**Setting the mean nearest-neighbour distance of MgCdGeSnO6 (R3) by varying the biaxial strain in the (0001) plane**

At which biaxial strain in the (0001) plane does the mean nearest-neighbour distance of MgCdGeSnO6 (R3) reach 1.9865 Å, within 0.0030 Å? Runs with PBEsol in GPAW answer this. The choice is limited to -3, -1.5, 0, +1.5 and +3 %, since calculations are possible at these settings and at no others.

At 0 %, the first calculation gives 1.9734 Å. It is known that stretching a crystal usually moves its atoms apart. Because the current value is too low, the next run used +3 % and obtained 2.0029 Å.

A linear estimate puts the target at roughly +1.3 %, so the next run is at +1.5 %, the closest setting. It gives 1.9878 Å. That result is within the tolerance, and the search stops after three runs.